# A search for ionisation energy among films with (111) faces

Among 8 films with (111) faces, which one reaches an ionisation energy of 6.56 eV, within 0.10 eV? Calculations with PBEsol in CP2K go through them one at a time. From previous calculations, the band gap of every candidate is known. The table lists them.

| candidate | crystal structure | film | band gap (eV) |
|---|---|---|---|
| SrF2(111) | fluorite | 13.3 Å | 6.52 |
| Rb2PdCl6(111) | Fm-3m | 22.8 Å | 1.13 |
| CaCl2(111) | fluorite | 7.6 Å | 5.09 |
| Ge(111) | diamond | 13.1 Å, H-capped | 0.31 |
| Si(111) | diamond | 12.6 Å, H-capped | 1.05 |
| Ca2Si(111) | antifluorite | 8.3 Å | 0.84 |
| Cu2O(111) | Pn-3m | 9.8 Å | 0.49 |
| BaCl2(111) | fluorite | 4.2 Å | 5.05 |

For films with (111) faces, earlier data suggest the band gap and the ionisation energy mostly rise together: a larger band gap usually means a higher ionisation energy. This steers the search.

1. The first candidate is Si(111), with an ionisation energy of 4.72 eV.
2. That is too low, so a crystal with a larger band gap is next: BaCl2(111), whose band gap is 5.05 eV. It gives 7.06 eV.
3. The result is above the target. Moving to a smaller band gap, we try Rb2PdCl6(111) (1.13 eV), which gives 6.60 eV.

This crystal meets the target, so the search is done.